Calculations with GPAW 26.7.0 at the LDA level are applied to 11 crystals that contain caesium, one at a time, to find a crystal whose minimum direct gap is 1.52 eV within 0.10 eV. All crystals were first relaxed at the PBE level, and these structures were then used throughout.

The following table records the mean atomic mass, already known for every candidate.

```
candidate          structure  mean atomic mass (u)
Cs3RbCl4                Cmmm                 78.25
Cs2TlBiCl6             Fm-3m                 89.19
CsMgI3              P6_3/mmc                107.58
CsPbCl3     cubic perovskite                 89.29
Cs2TlBiF6              Fm-3m                 79.32
CsRbSn2I6             P4/mmm                121.72
Cs2TlBiBr6             Fm-3m                115.86
CsRbLi4Cl6              C2/m                 38.24
CsKPdBr4                Pmmm                 85.43
CsScTeSe                Pmm2                 96.11
Cs2TlBiI6              Fm-3m                144.06
```

Earlier results for crystals that contain caesium point to a common trend: where the mean atomic mass is higher, the minimum direct gap is mostly smaller. This relation guided the choice of candidates.

1. Beginning with Cs2TlBiCl6, one obtains a minimum direct gap of 1.99 eV.
2. As the result exceeds the target, the search turns to a crystal with a higher mean atomic mass, namely CsScTeSe (96.11 u), and obtains 1.46 eV.

The crystal thus satisfies the requirement, and the search concluded after two runs.